Which of 8 crystals of space group Cmmm that contain sulfur has a density of states near the Fermi level of 0.497 states/eV per atom, within 0.010 states/eV per atom? Candidates are calculated one at a time with r2SCAN in the unnamed plane-wave code.

Known mean nearest-neighbour distances of the candidates, taken from earlier calculations:

```
candidate	mean nearest-neighbour distance (Å)
AlWS4	2.3521
Sb4TeSO4	2.4494
TaSO	2.1780
Hg2SnPbS4	2.8159
Ta2S5	2.3815
S	2.5585
GaIn3S4	2.7480
Cd2SnPbS4	2.8166
```

Among crystals of space group Cmmm that contain sulfur, a larger mean nearest-neighbour distance has mostly gone with a lower density of states near the Fermi level in earlier results, so the choice is made with that in mind.

For AlWS4, the first candidate, the calculated density of states near the Fermi level is 0.569 states/eV per atom. Above target, so the next pick is Sb4TeSO4, whose mean nearest-neighbour distance, 2.4494 Å, is larger. Result: 0.060 states/eV per atom. The two most recent results, joined by a straight line, point to a mean nearest-neighbour distance of roughly 2.3659 Å. Ta2S5, with 2.3815 Å, is the nearest remaining candidate, and its calculation gave 0.502 states/eV per atom. Found it. This crystal meets the tolerance after three runs.